### Search over biaxial strain in the (001) plane for the target density of ZnTe (zinc blende)

The goal is the biaxial strain in the (001) plane that brings the density of ZnTe (zinc blende) to 5.699 g/cm³, with a tolerance of 0.005 g/cm³. The runs use PET-OMAD-S in UPET. For this question, the workflow performs runs at -1, -0.5, 0, +0.5 and +1 % and at no intermediate setting.

The first run, at 0 %, gives 5.720 g/cm³. Because stretching a crystal usually lowers its density, a result that is too high points to +1 % as the next setting. That run gives 5.673 g/cm³.

A straight line through the two latest results meets the target near +0.45 %, so the next run uses +0.5 % and returns 5.697 g/cm³. That is within the tolerance, which ends the search after three runs.

The table below lists all runs described above in the order in which they were made.

\begin{tabular}{lr}
\hline
strain (\%) & density (g/cm³) \\
\hline
0 & 5.720 \\
1 & 5.673 \\
0.5 & 5.697 \\
\hline
\end{tabular}